## A crystal of required band gap, sought among crystals that contain cadmium

This entry seeks a crystal with a band gap of 2.87 eV, within 0.09 eV, among 11 crystals that contain cadmium. Each candidate is calculated in turn with LDA, using FLEUR. Before these calculations, the structures were relaxed with PBEsol. The known mean atomic masses of the candidates are as follows.

| candidate | structure | mean atomic mass (u) |
|---|---|---|
| CdTe2 | Pa-3 | 123 |
| CdTiO3 | Pnma | 42 |
| MnCdSeS | R3m | 70 |
| ZnCdSeS | R3m | 72 |
| Cd4TeSeS2 | P3m1 | 90 |
| Cd4Te2SeS | Cm | 102 |
| MgCdTe2 | P3m1 | 98 |
| CdTiO3 | Imma | 42 |
| CdAu | NiAs type | 155 |
| Mg5CdO6 | C2/m | 27 |
| MgCd2Se3 | I-4m2 | 81 |

In earlier results for crystals that contain cadmium, those with a higher mean atomic mass have mostly shown a smaller band gap. The search makes use of this. The first calculation, for MnCdSeS, yields 0.00 eV. The result falls short of the target. The next candidate is therefore Mg5CdO6, whose mean atomic mass is lower at 27 u, and it yields 2.87 eV. The result falls within the tolerance of the target, so this is the crystal being sought.